### A target band gap among crystals that contain gallium

Which of these 8 crystals that contain gallium has a band gap of 4.8 eV, within 0.1 eV? We find out by calculating one candidate after another with PBE0@PBE in GPAW. Before these calculations, the structures had been relaxed with PBEsol. The table lists the known mean atomic mass of each candidate.

| candidate | structure | mean atomic mass (u) |
|---|---|---|
| Al2GaIn3P6 | P3m1 | 54 |
| Al2GaInN4 | P3m1 | 37 |
| AlGaIn2N4 | Pm | 48 |
| LiGaS2 | I-42d | 35 |
| Al2GaInN4 | P-42m | 37 |
| GaP | R-3m | 50 |
| Ga5InN6 | Cm | 46 |
| Al2GaInN4 | I-4 | 37 |

Among crystals that contain gallium, a higher mean atomic mass has mostly gone with a smaller band gap in earlier results, so the search uses that.

1. The first run, for Al2GaInN4 (P-42m), gives 3.7 eV.
2. The value falls short. A lower mean atomic mass should help, so LiGaS2, at 35 u. It gives 4.8 eV.

With 4.8 eV, LiGaS2 is within the tolerance. Done after two runs.